We search 12 crystals of space group R-3m that contain nitrogen for a density of 5.183 g/cm³, within 0.200 g/cm³, running HSE06 in VASP for one candidate at a time.

Here are the candidates with their known mean atomic masses:

```
candidate,mean atomic mass (u)
Li4NF,10.1
CdCN2,38.1
SrCN2,31.9
Li4BrN,20.3
MgZrN2,35.9
CaHfN2,61.6
HfZnN2,68.0
SrHfN2,73.5
ZnSnN2,53.0
ZnGeN2,41.5
ZnSiN2,30.4
ZnCN2,26.4
```

The choice is guided by earlier results for crystals of space group R-3m that contain nitrogen, where a higher mean atomic mass mostly went along with a higher density.

The first candidate is HfZnN2, with a density of 10.203 g/cm³.

That result is too high, so a crystal with a lower mean atomic mass comes next: SrCN2, whose mean atomic mass is 31.9 u. It gives 3.063 g/cm³.

The linear estimate from the last two results points to a mean atomic mass near 42.6 u. The nearest remaining crystal is ZnGeN2 (41.5 u), which gives 7.286 g/cm³.

A straight line through the last two results puts the target at a mean atomic mass of about 36.7 u. Of the remaining candidates, MgZrN2 comes closest, with 35.9 u, and gives 5.247 g/cm³.

The value is within the tolerance, so the search ends with this crystal after four runs.